At what share of Ag replaced by Cu does the maximum atomic spin moment of CoAg (WC type) come to 1.47 μB, within 0.02 μB? This is answered by calculations with optB86b-vdW, carried out in VASP. The crystal structures had been relaxed with LDA before these calculations were made. Calculations exist at 0, 25, 50, 75 and 100 %. Settings in between were not run.

Starting at 50 %, the calculation gives 1.61 μB. That is too high, but one result alone does not tell which way to move. So the next run is at 75 %, which gives 1.54 μB. Drawing a straight line through the last two results puts the target near 100 %. The closest setting that can be used is 100 %, and it gives 1.42 μB. No available setting gives a result close enough to 1.47 μB. The target lies between the results of two neighbouring settings, 75 % and 100 %, and neither is within the tolerance. 100 % comes closest, with 1.42 μB. On a straight line between the two results, the target falls at about 90 %.